To find the strain along [1-100] under uniaxial stress at which WMoN2 (P-3m1) has a volume per atom of 10.09 Å³ (within 0.01 Å³), I ran a series of PBE calculations in VASP. Runs are possible at -4.5, -3, -1.5 and 0 % and at no other settings.

At 0 %, the calculation gives 10.16 Å³. At this point the result is too high. It is known that stretching a crystal usually gives it more volume, so the search moves to -1.5 %. This gives 10.09 Å³. This agrees with 10.09 Å³ within the tolerance, so no further runs are needed.